One at a time, candidates from 10 films that contain oxygen are calculated with PBE in GPAW 26.7.0 until one shows an ionisation energy of 7.070 eV, within 0.070 eV. Relaxation of the crystal structures had been done with r2SCAN before the present calculations. The band gap of every candidate is known from previous calculations and is collected in the following table.

\begin{tabular}{lrrr}
\hline
candidate & crystal structure & film & band gap (eV) \\
\hline
Ag4WO4(110) & I4/mmm & 9.9 Å & 0.98 \\
SiGeO4(001) & C2 & 19.0 Å & 3.17 \\
GeO2(101) & rutile & 7.3 Å & 2.19 \\
TaNO(001) & P2\_1/c & 10.3 Å & 1.81 \\
Cd2Sn3O8(110) & C2/m & 10.9 Å & 1.00 \\
Zn2SnO4(010) & Pbam & 9.7 Å & 1.47 \\
CdO(110) & zinc blende & 7.2 Å & 0.63 \\
ZrGeO4(001) & I4\_1/a & 10.5 Å & 3.88 \\
HfSnO4(100) & C2/m & 15.8 Å & 1.77 \\
SnSiO4(010) & Cmmm & 16.1 Å & 1.51 \\
\hline
\end{tabular}

Since earlier results for films that contain oxygen mostly pair a larger band gap with a higher ionisation energy, the candidates are chosen accordingly.

The first candidate is Cd2Sn3O8(110), whose ionisation energy comes out as 6.625 eV. Since the value is too low, Zn2SnO4(010) is chosen next for its larger band gap of 1.47 eV. It yields 6.163 eV. With Zn2SnO4(010), the value moved away from the target instead of toward it. Evidently the band gap is not the only factor, and the search goes on. To raise the value, a crystal with a larger band gap is needed. GeO2(101), with 2.19 eV, gives 7.033 eV. The result agrees with 7.070 eV within the tolerance, which identifies this crystal as the one sought.